This memo reports a search for the biaxial strain in the (001) plane at which TaNb3O8 (Pmmm) has a volume per atom of 12.01 Å³, to within 0.02 Å³. All runs use r2SCAN in VASP 6.6.1. Only the following settings can be checked: 0, +0.5, +1 and +1.5 %.

First, at 0 %: 11.79 Å³. The value so far is too low. Since stretching a crystal usually gives it more volume, the next run moves to +0.5 %, which gives 11.88 Å³. A straight line through the last two runs reaches the target at about +1.22 %. The nearest available setting is +1 %, which gives 11.97 Å³. Continuing in the same direction to +1.5 % yields 12.06 Å³. Result of the search: no setting found. The target, 12.01 Å³, falls between the values for the neighbouring settings +1 % and +1.5 %, and neither is close enough. +1 % is nearer, at 11.97 Å³. Interpolating linearly, the target would be reached at about +1.22 %.